This search runs through 13 crystals that contain antimony one by one. It stops at a basal-plane phonon-limited resistivity at 300 K of 29.1 μΩ cm, within 1.0 μΩ cm. All calculations use PBEsol in the unnamed code.

Earlier calculations give the Drude plasma energy of each candidate:

| candidate | structure | Drude plasma energy (eV) |
|---|---|---|
| Y3Sb2S | P-3m1 | 3.3 |
| Al2SbP | R-3m | 6.7 |
| Lu3Sb2S | P-3m1 | 3.6 |
| La3Sb2S | P-3m1 | 2.8 |
| In2Ni2SnSb | P-4m2 | 4.8 |
| InAu2SnSb | P3m1 | 7.4 |
| Zr2AlSb3 | P-4m2 | 3.7 |
| InCu2Sb | P-6m2 | 7.0 |
| Mo2SbAs | P-6m2 | 4.7 |
| NiSb | NiAs type | 6.4 |
| Sc3Sb2S | P-3m1 | 3.3 |
| TaSb2 | I4/mcm | 4.3 |
| ZrGeSb | P4/nmm | 4.4 |

For crystals that contain antimony, Drude plasma energy and basal-plane phonon-limited resistivity at 300 K tend to move in opposite directions. Earlier results show a higher Drude plasma energy mostly paired with a lower basal-plane phonon-limited resistivity at 300 K. This steers the choice.

The search starts with Al2SbP. The result is 17.9 μΩ cm. That is too low. The next candidate has a lower Drude plasma energy: In2Ni2SnSb, at 4.8 eV. It gives 12.8 μΩ cm. The result for In2Ni2SnSb moved away from the target. This goes against the rule of thumb. The Drude plasma energy alone does not decide the outcome. We are too low. A crystal with a lower Drude plasma energy should help. La3Sb2S has 2.8 eV and gives 39.4 μΩ cm. By a linear estimate, the target lies near a Drude plasma energy of 3.6 eV. The next candidate is Lu3Sb2S (3.6 eV), the closest left. It gives 28.4 μΩ cm. The result matches 29.1 μΩ cm. This crystal is the answer.